For ZrO2 (P2_1/c), the share of Zr replaced by Hf yielding a mean nearest-neighbour distance of 2.088 Å to within 0.002 Å is sought. MACE-MPA-0+D3(BJ) calculations with MACE are used for this purpose. The accessible settings were limited to 0, 25, 50, 75 and 100 %, and no intermediate values were considered.

A value of 2.103 Å results from the initial calculation at 0 %. The value from the first run at an extreme setting was found to be too high, which left settings on one side only. 50 % was taken next and gave 2.087 Å. The tolerance is therefore satisfied, and the search was completed after two runs. Interpolation between the runs places a value of exactly 2.088 Å at about 46.9 %.